Out of 15 crystals of space group R3, which one has a minimum direct gap of 4.127 eV, to within 0.090 eV? I calculated the candidates one by one with PBEsol in VASP 6.6.1.

The formation energy values below come from earlier calculations, one for each candidate.

```
candidate      formation energy (eV/atom)
LiNb2HO6                            −2.30
K2Li2Ta3NbO12                       −2.69
Sc3In3WO12                          −2.56
Sc3Ga3WO12                          −2.64
Sc3Al3WO12                          −3.07
LiHf2InO6                           −2.88
Ga3InO6                             −1.86
Li2WSnO6                            −2.11
Al3InO6                             −2.73
ScAlO3                              −3.32
LaAlO3                              −3.09
HfAl2SnO6                           −2.74
SrZnSn2O6                           −1.94
MgTi2GeO6                           −2.65
ZnSn2PbO6                           −1.49
```

Earlier results show that, for crystals of space group R3, those with a higher formation energy mostly have a smaller minimum direct gap. The choice of candidates follows this. First up is MgTi2GeO6, and its minimum direct gap is 1.941 eV. That is too low, so the next candidate should have a lower formation energy: ScAlO3, with −3.32 eV/atom. It gives 4.505 eV. Fitting a straight line to the last two results suggests a formation energy of about −3.22 eV/atom. Among the remaining candidates, LaAlO3 (−3.09 eV/atom) is nearest, and it gives 4.170 eV. This crystal matches the target within tolerance, which ends the search.